Matching a wanted change in volume per atom across potassium-doped crystals that contain oxygen

Goal: a change in volume per atom of 10.53 %, within 0.40 %, among 8 potassium-doped crystals that contain oxygen. Candidates are calculated singly with PBEsol in the unnamed plane-wave code. Earlier calculations give the distance to the site's neighbours of each candidate:

| candidate | crystal structure | defect | mean distance to neighbours (Å) |
|---|---|---|---|
| SrCuO2 | Cmcm | K-doped, cell of 32 atoms | 2.7119 |
| LiO | P6_3/mmc | K-doped, cell of 32 atoms | 2.2929 |
| Sr2HfRuO6 | I4/m | K-doped, cell of 30 atoms | 2.8645 |
| LaAlO3 | R-3c | K-doped, cell of 40 atoms | 2.7523 |
| Ba6NO3F2 | C2/m | K-doped, cell of 36 atoms | 2.8763 |
| SrRuO3 | Imma | K-doped, cell of 30 atoms | 2.6512 |
| BaMoO3 | cubic perovskite | K-doped, cell of 40 atoms | 2.8328 |
| TiO2 | I4_1/amd | K-doped, cell of 30 atoms | 2.5636 |

Earlier results for potassium-doped crystals that contain oxygen show that those with a larger distance to the site's neighbours mostly have a smaller change in volume per atom. This guides the choice of the next candidate.

Starting with K-doped LiO, the change in volume per atom comes out as 11.08 %. The result is too high. With a larger distance to the site's neighbours of 2.5636 Å, K-doped TiO2 is next and gives 10.61 %. This is the crystal sought. It was found after two runs.